This search looks for the strain along [010] under uniaxial stress at which the uniaxial stress of Mg3ZnCd2Se3S3 (Cm) comes to 1.246 GPa, within 0.200 GPa, using r2SCAN in VASP. Our setup supports runs at -3, -1.5, +1.5 and +3 % only.

We start at -3 % and obtain -1.798 GPa. The value so far is too low. Since more stretching needs more tensile stress, the search moves to -1.5 %, which gives -0.869 GPa.

A straight line through the two latest results meets the target near +1.9 %, so the next run uses +1.5 % and returns 0.809 GPa. Since the last step did not go far enough, the next run lies beyond it, at +3 %, and gives 1.567 GPa. The search ends without a match. +1.5 % and +3 % are adjacent settings whose results enclose the target of 1.246 GPa, but neither lies within the tolerance. The best result comes from +3 %, which gives 1.567 GPa. Interpolating linearly, the target corresponds to about +2.4 %.